**Share of P replaced by Sb as a control on the cohesive energy of BP (wurtzite)**

Using RPA@HF in VASP, the share of P replaced by Sb is varied until the cohesive energy of BP (wurtzite) lies within 0.1 eV/atom of 4.9 eV/atom. The crystal structures had been relaxed with r2SCAN before these calculations. Runs are possible at 0, 16.7, 66.7 and 100 % only, so the answer has to be one of these settings.

The search begins at 16.7 %, with a result of 4.7 eV/atom. A second run at 100 % is needed, because the value is too low and one point alone does not show the direction. It gives 3.7 eV/atom. According to a straight line through the two latest runs, the target should be met near 0 %. The nearest setting, 0 %, gives 4.9 eV/atom. With this value inside the tolerance, the search stops after three runs.